Which of the crystals that contain indium has the band gap we are after?

Using PBE in CP2K, we look for a crystal with a band gap of 1.266 eV, within 0.050 eV, among 10 crystals that contain indium. The candidates are calculated one by one. Before these calculations, all structures were relaxed with PBEsol.

Each candidate comes with a known mean atomic mass, shown in this table.

```
candidate     structure  mean atomic mass (u)
YScInN3            Imm2                  48.5
Ga4In8Sb10PN       P3m1                 102.5
GaInN2             R-3m                  53.1
GaInN2             Pmmn                  53.1
In3As2N           I-4m2                  84.7
AlIn2SbAs2         P3m1                  88.0
In6Ni3Ag           P3m1                  97.3
Sc3Al2InN6         C2/m                  32.3
Al2Ga3In3As8         Pm                  75.4
NaInO             P-42m                  51.3
```

We pick candidates with one trend in mind. In earlier results for crystals that contain indium, a higher mean atomic mass mostly came with a smaller band gap. First we calculate In6Ni3Ag and obtain 0.000 eV. The value is too low, so we choose Sc3Al2InN6, which has a lower mean atomic mass of 32.3 u. The calculation gives 1.249 eV. The result is within the tolerance, and this crystal is the one the search was after.